Sought: the share of Ga replaced by Si at which Ga2Cu (P4/mmm) has a lattice parameter c of 5.800 Å, within 0.003 Å. Calculated with MACE-MPA-0 in MACE 0.3.16. The settings open to calculation are 0, 6.25, 12.5 and 25 %, and no others.

A first run at 0 % yields 5.841 Å. The result of the first run, made at an end of the range, is too high. Only settings on one side are left, and 12.5 % comes next, giving 5.800 Å. That is close enough to the target, so the search stops here.